Sought: which of 8 bromine-doped crystals has a substitution energy of 0.422 eV, within 0.030 eV. The substitution energy is calculated with PBEsol in Quantum ESPRESSO 7.5, one candidate at a time. Earlier calculations give the following values of change in volume per atom for the candidates.

\begin{tabular}{lrrr}
\hline
candidate & crystal structure & defect & change in volume (\%) \\
\hline
PdTe2 & CdI2 type & Br-doped, +0.8\% biaxial strain in the (0001) plane, cell of 27 atoms & 0.3 \\
InMo6Se8 & R-3 & Br-doped, cell of 30 atoms & 0.8 \\
Cd2SeS & R3m & Br-doped, +0.5\% biaxial strain in the (0001) plane, cell of 28 atoms & 1.7 \\
Zn3Hg3Se2S4 & P3m1 & Br-doped, cell of 36 atoms & 1.2 \\
SrCl2 & Pnnm & Br-doped, cell of 24 atoms & 1.3 \\
KI & CsCl type & Br-doped, cell of 32 atoms & -1.1 \\
TiWCS & P-6m2 & Br-doped, cell of 32 atoms & 1.8 \\
PdSe2 & Pa-3 & Br-doped, cell of 24 atoms & 0.4 \\
\hline
\end{tabular}

The choice was guided by earlier results for bromine-doped crystals: where the change in volume per atom is larger, the substitution energy is mostly higher as well. First candidate: Br-doped KI. Result: −0.351 eV. To bring the result up, Br-doped PdTe2 is calculated next, with a larger change in volume per atom of 0.3 %. It gives 0.053 eV. A straight line through the last two points meets the target at a change in volume per atom of about 1.6 %. Br-doped Cd2SeS is taken as nearest, at 1.7 %, and gives 0.516 eV. Linear estimate: a change in volume per atom of about 1.4 %. Nearest remaining candidate: Br-doped SrCl2, at 1.3 %. Result: 0.411 eV. This crystal matches the target, so the search is stopped. Total: four runs.